The question is which of 15 zirconium vacancies has a defect formation energy of 5.9 eV, within 0.6 eV. The defect formation energy is calculated with PET-OMat-S in UPET, one candidate at a time. Values of the outward shift of the neighbours from earlier calculations are available for all candidates and are given in the table.

```json
[
  {"candidate": "Ba2ZrO4", "crystal structure": "I4/mmm", "defect": "Zr vacancy, cell of 34 atoms", "mean outward shift of neighbours (Å)": 0.174},
  {"candidate": "ZrAl3", "crystal structure": "I4/mmm", "defect": "Zr vacancy, cell of 31 atoms", "mean outward shift of neighbours (Å)": -0.059},
  {"candidate": "ZrTiN", "crystal structure": "Pmn2_1", "defect": "Zr vacancy, cell of 23 atoms", "mean outward shift of neighbours (Å)": 0.088},
  {"candidate": "ScZr", "crystal structure": "P3m1", "defect": "Zr vacancy (site 5 of 5), cell of 39 atoms", "mean outward shift of neighbours (Å)": -0.050},
  {"candidate": "ZrTiNbN3", "crystal structure": "Imm2", "defect": "Zr vacancy, cell of 29 atoms", "mean outward shift of neighbours (Å)": 0.042},
  {"candidate": "Zr2CN", "crystal structure": "P4/mmm", "defect": "Zr vacancy (next to 2 C and 4 N), cell of 31 atoms", "mean outward shift of neighbours (Å)": 0.104},
  {"candidate": "ZrSi", "crystal structure": "Cmcm", "defect": "Zr vacancy, cell of 23 atoms", "mean outward shift of neighbours (Å)": -0.043},
  {"candidate": "Zr6AlSiC4", "crystal structure": "P-6m2", "defect": "Zr vacancy (site 2 of 3), cell of 35 atoms", "mean outward shift of neighbours (Å)": 0.168},
  {"candidate": "Sr2ZrSnO6", "crystal structure": "I4/m", "defect": "Zr vacancy, cell of 39 atoms", "mean outward shift of neighbours (Å)": 0.118},
  {"candidate": "ZrTiSi2", "crystal structure": "Pmc2_1", "defect": "Zr vacancy, cell of 31 atoms", "mean outward shift of neighbours (Å)": -0.117},
  {"candidate": "ZrHfH4", "crystal structure": "C2/m", "defect": "Zr vacancy, cell of 23 atoms", "mean outward shift of neighbours (Å)": 0.007},
  {"candidate": "ZrN", "crystal structure": "NiAs type", "defect": "Zr vacancy, +1.5% biaxial strain in the (0001) plane, cell of 35 atoms", "mean outward shift of neighbours (Å)": 0.121},
  {"candidate": "ZrSiO4", "crystal structure": "I4_1/amd", "defect": "Zr vacancy, cell of 35 atoms", "mean outward shift of neighbours (Å)": 0.141},
  {"candidate": "ZrTiH2", "crystal structure": "Pmmm", "defect": "Zr vacancy, cell of 31 atoms", "mean outward shift of neighbours (Å)": -0.148},
  {"candidate": "ZrHf", "crystal structure": "WC type", "defect": "Zr vacancy, cell of 35 atoms", "mean outward shift of neighbours (Å)": 0.002}
]
```

For zirconium vacancies, earlier calculations indicate that the defect formation energy is mostly higher where the outward shift of the neighbours is larger. The search made use of this. The search begins with the Zr vacancy in ZrTiN, which gives 3.3 eV. Too low a value calls for a larger outward shift of the neighbours, so the Zr vacancy in ZrSiO4, with 0.141 Å, follows and gives 17.6 eV. A straight line through the last two results puts the target at an outward shift of the neighbours of about 0.098 Å. Of the remaining candidates, the Zr vacancy in Zr2CN comes closest with 0.104 Å, and it gives 4.9 eV. From the last two results, a linear estimate points to an outward shift of the neighbours of about 0.107 Å. Among the crystals not yet calculated, the Zr vacancy in Sr2ZrSnO6 lies nearest, at 0.118 Å, and gives 16.1 eV. The search ended without a match. Taken together, the results and the rule that guided the search place the sought crystal at an outward shift of the neighbours between 0.104 Å and 0.118 Å, yet none of the remaining candidates falls within that interval. The closest value obtained was that of the Zr vacancy in Zr2CN, at 4.9 eV.